We search 12 crystals of space group P-3m1 for a formation energy of −1.5388 eV/atom, within 0.0800 eV/atom, calculating one candidate at a time with PBE in VASP 6.6.1.

The following table gives each candidate with its mean nearest-neighbour distance, taken from earlier calculations.

| candidate | mean nearest-neighbour distance (Å) |
|---|---|
| Cs3Ta2NbO9 | 2.24 |
| LiMg2Ag3 | 2.82 |
| AlGa2N3 | 2.09 |
| Mg2NF | 2.21 |
| PdRu4 | 2.65 |
| Ti4Mo2CN | 2.29 |
| LuScAl2O6 | 1.93 |
| SrCu2Sb2 | 2.76 |
| AlInCu2O4 | 1.92 |
| Cd3SeS2 | 2.78 |
| TiTa2Co9 | 2.54 |
| CoRu2Si6 | 2.37 |

Among crystals of space group P-3m1, a larger mean nearest-neighbour distance has mostly gone with a higher formation energy in earlier results, and the search uses this as a guide.

We start with Ti4Mo2CN, which gives −0.6099 eV/atom. This is too high, so a crystal with a smaller mean nearest-neighbour distance is next: LuScAl2O6, with a mean nearest-neighbour distance of 1.93 Å. It gives −3.2958 eV/atom. Joining the last two results by a straight line gives about 2.17 Å as the mean nearest-neighbour distance for the target. Mg2NF, with 2.21 Å, is nearest among those left and gives −1.5620 eV/atom. With a result inside the tolerance, this is the crystal sought, found after three runs.